A search by estimated Vickers hardness among crystals of space group R3

Which of these 11 crystals of space group R3 has an estimated Vickers hardness of 6.0 GPa, within 0.5 GPa? Each candidate is calculated in turn, with PET-OMat-S in UPET. The table lists the volume per atom of each candidate. The values come from earlier calculations.

| candidate | volume per atom (Å³) |
|---|---|
| Si3Sn3N8 | 12.5 |
| AlGa5N6 | 11.6 |
| AlGa5Sb3P3 | 25.4 |
| Si3Ge3N8 | 10.7 |
| AlGa2As3 | 23.7 |
| Al5GaN6 | 10.8 |
| Si6Ge7Sn | 22.9 |
| Ge7C5 | 14.1 |
| Ge3Sn3N8 | 13.6 |
| AlGa5Sb6 | 30.1 |
| AlGa5As6 | 23.8 |

Earlier data on crystals of space group R3 help here. Those with a larger volume per atom tend to have a lower estimated Vickers hardness. So the volume per atom points to the next candidate.

Si3Ge3N8 is calculated first. It gives 18.4 GPa. Since the result is too high, the next candidate has a larger volume per atom. This is AlGa5Sb3P3, with 25.4 Å³. Its result: 4.5 GPa. By a linear estimate the target lies at a volume per atom near 23.8 Å³. Among those left, AlGa5As6 is closest (23.8 Å³). Its result: 5.8 GPa. The tolerance is met, so this is the crystal we wanted.